For Ga4Se3S (P3m1), the biaxial strain in the (0001) plane is to be found at which the minimum direct gap equals 2.5 eV to within 0.1 eV. The question is answered by calculations with r2SCAN+rVV10, using VASP 6.6.1. All calculations were performed on structures previously relaxed with r2SCAN+D3(BJ). No settings other than -4.5, -3, -1.5 and 0 % were considered in the calculations.

At 0 %, the first run yields 1.4 eV.
The extreme setting used first gave too low a value. Consequently, only the settings on one side were left to be tried, and the run with -3 % followed, yielding 2.1 eV.
The last two runs, joined by a straight line, place the target at about -4.7 %. At -4.5 %, the nearest setting available, 2.6 eV is obtained.
The deviation from the target is within the tolerance. The search was therefore closed.

For reference, all runs are collected below in the order in which they were performed.

| strain (%) | minimum direct gap (eV) |
|---|---|
| 0 | 1.4 |
| -3 | 2.1 |
| -4.5 | 2.6 |